The question addressed here is what biaxial strain in the (0001) plane gives Ga2TeSe (P-3m1) a strain normal to the plane of 1.11 %, allowing a deviation of 0.10 %. It is answered by calculations with PBE+D3(BJ) in GPAW. Runs can be carried out at -2, -1, +1 and +2 % and at no other settings.

The value obtained at -1 %, the starting point, is 0.56 %. The result up to this point is too low. Given that a crystal that is stretched in a plane usually gets thinner across it, the setting -2 % is taken next, and it gives 1.11 %. The tolerance is satisfied with this run, which concludes the search after two runs.